### Screening crystals that contain tellurium for a given band gap

Here we search 11 crystals that contain tellurium for a band gap of 1.514 eV, allowing 0.050 eV. The calculations use HSE06@PBE in GPAW 26.7.0 and treat one candidate at a time. Before these calculations, the structures were relaxed with a different method, PBEsol. The following table shows the mean atomic mass for all candidates, taken as known.

```
candidate       structure  mean atomic mass (u)
Cd5HgTeSe5             Cm                 107.1
TeO2             P4_32_12                  53.2
KLaTe2               R-3m                 108.3
Na2YTe2F             Cmmm                  68.2
MgZn5Te3S3           P3m1                  69.2
Cd8Te6SeS              Cm                 111.0
Mg6TeSeS4            P3m1                  40.1
Cd6Te3SeS2             Cm                 100.0
Cd3HgTe3S             R3m                 119.1
Zn4Cd8Te4Se3S5         P1                  86.2
Cd3HgTe4            P-4m2                 131.0
```

For crystals that contain tellurium, earlier results suggest a simple trend: the mean atomic mass and the band gap tend to move in opposite directions, so a higher mean atomic mass mostly means a smaller band gap. We let this trend guide the search. Our starting candidate is Cd5HgTeSe5. Its band gap turns out to be 0.943 eV. Since the value is too low, the next candidate should have a lower mean atomic mass. We take Zn4Cd8Te4Se3S5, with 86.2 u, which gives 1.523 eV. That matches the target of 1.514 eV, so this is the crystal we wanted, and the search is complete after two runs.